Target: a density of 5.90 g/cm³ for ZnO (wurtzite), within 0.02 g/cm³. Setting: biaxial strain in the (0001) plane. Method: Tersoff in LAMMPS. Calculations are available only at -3, -1.5, 0, +1.5 and +3 %.

A first run at +3 % yields 5.56 g/cm³. Because stretching a crystal usually lowers its density, a result that is too low points to 0 %. That setting gives 5.73 g/cm³. Drawing a straight line through the last two results points to about -3.0 %. At the nearest setting, -3 %, the result is 5.91 g/cm³. The tolerance is met, and the search ends here.